# The pressure that gives Ti4CrN5 (R-3m) a chosen maximum atomic spin moment

At which pressure does the maximum atomic spin moment of Ti4CrN5 (R-3m) reach 1.869 μB? A deviation of 0.006 μB is allowed. The runs use PBE in Quantum ESPRESSO. The settings at which a calculation may be performed are restricted to 0, 3, 6 and 12 GPa.

The first result is 1.994 μB. It comes from the run at 0 GPa. The first value was too high. It came from a setting at the end of the range. Every other setting lies on the same side. We try 3 GPa and get 1.960 μB. A linear estimate puts the target near 11.0 GPa. The nearest setting available is 12 GPa. There the result is 1.867 μB. The target is met within the tolerance. That ends the search after three runs.